The task is to pick out, from 11 crystals that contain tantalum, a crystal whose formation energy is -0.85 eV/atom within 0.04 eV/atom. Each candidate is calculated in turn with r2SCAN+SOC, using the unnamed plane-wave code. Here is the mean nearest-neighbour distance of each candidate, as known from earlier calculations:

```
candidate	mean nearest-neighbour distance (Å)
TaMoN2 (P-6)	2.06
TaW5Mo2 (I4/mmm)	2.75
Ta3Mo2 (R-3m)	2.75
TaAl6W (P4/mmm)	2.70
TaAlMoC (P6_3mc)	2.29
TaNb5N6 (P-6m2)	2.21
Hf2TaC3 (I4/mmm)	2.25
Zr3TaC4 (Cmmm)	2.29
Ta2WCN2 (Pm)	2.07
LuTaN2 (P6_3/mmc)	2.25
Zr3TaC4 (Pm-3m)	2.32
```

The choice was guided by earlier results for crystals that contain tantalum, where those with a larger mean nearest-neighbour distance mostly had a higher formation energy. First came TaAlMoC. Its formation energy came out at -0.40 eV/atom. That is too high, so the next candidate has a smaller mean nearest-neighbour distance: Ta2WCN2, with 2.07 Å. It gave -0.75 eV/atom. The result lies above the target. The next candidate was TaMoN2, with a smaller mean nearest-neighbour distance of 2.06 Å, and it gave -0.87 eV/atom. Since that is close enough to -0.85 eV/atom, this crystal is the one the search was meant to find, and the search ends after three runs.